For CoNi7Si4 (P-3m1), we look for the pressure that gives a volume per atom of 10.287 Å³ within 0.040 Å³. The volume per atom is calculated with PBE, using VASP 6.6.1. Runs can be done at 0, 5, 10, 15 and 20 GPa, and at no other setting.

Starting at 0 GPa, the calculation gives 10.963 Å³. At this point the result is too high. It is known that pressure lowers the volume per atom. Applying this, the next setting is 5 GPa, and the run gives 10.710 Å³. The linear estimate from the last two runs is about 13.4 GPa. At 15 GPa, the nearest available setting, the result is 10.289 Å³. This lies within the tolerance around the target, and the search is complete after three runs.

For reference, the runs described so far are given below in the order of calculation.

| pressure (GPa) | volume per atom (Å³) |
|---|---|
| 0 | 10.963 |
| 5 | 10.710 |
| 15 | 10.289 |